One of 11 crystals that contain sulfur with a lattice thermal conductivity at 300 K of 2.3 W/(m K), within a tolerance of 0.3 W/(m K), is sought. The candidates are calculated in turn with PET-OMAD-S, using UPET.

Values of the transverse speed of sound are available from earlier calculations for all candidates and are summarised in the following table.

| candidate | transverse speed of sound (km/s) |
|---|---|
| Mg2Zn2CdS5 (I-4m2) | 2.52 |
| SiS2 (I-42d) | 2.52 |
| Zn2Cd2TeS3 (P3m1) | 1.91 |
| ZnCdHgS3 (Imm2) | 1.89 |
| Cd2HgS3 (Imm2) | 1.66 |
| RbScS2 (R-3m) | 3.05 |
| MgS (rock salt) | 4.48 |
| KYS2 (R-3m) | 3.01 |
| MgAg2SnS4 (I-42m) | 2.01 |
| Cd4TeS3 (P-43m) | 1.75 |
| Mg3HgS4 (P-4m2) | 2.15 |

The choice is guided by a trend seen in earlier results for crystals that contain sulfur: among them, a higher transverse speed of sound mostly goes with a higher lattice thermal conductivity at 300 K.

1. A value of 4.2 W/(m K) results for RbScS2, the first candidate.
2. This result is too high, so a crystal with a lower transverse speed of sound is taken next: Mg2Zn2CdS5, with a transverse speed of sound of 2.52 km/s. It gives 10.0 W/(m K).
3. For Mg2Zn2CdS5, the result departs from the target instead of approaching it. The transverse speed of sound therefore cannot be the sole guide, and the search goes on. To lower the result, a crystal with a lower transverse speed of sound is required, and Cd4TeS3, with 1.75 km/s, is selected. It gives 5.8 W/(m K).
4. Since the value exceeds the target, a candidate with a lower transverse speed of sound is chosen, namely Cd2HgS3 (1.66 km/s). The calculation yields 2.4 W/(m K).

This crystal meets the target of 2.3 W/(m K) within the tolerance and is thus the one that was sought. The search required four runs.